Finding the biaxial strain in the (010) plane that gives WMo3Te8 (Imm2) a chosen band gap

We want the band gap of WMo3Te8 (Imm2) to come to 0.47 eV, within 0.01 eV, and ask which biaxial strain in the (010) plane achieves this. The answer comes from rev-vdW-DF2 calculations in Quantum ESPRESSO. Only the settings 0, +1, +2 and +3 % are open to calculation, and no values in between can be tried.

We begin at 0 % and obtain 0.68 eV. Starting at an end of the range gave a value that was too high. That leaves a single direction to search in, and the next choice is +2 %. It yields 0.61 eV.

We moved in the right direction, but too little. The next run, further on at +3 %, gives 0.47 eV. This is within the tolerance, and the search ends here after three runs.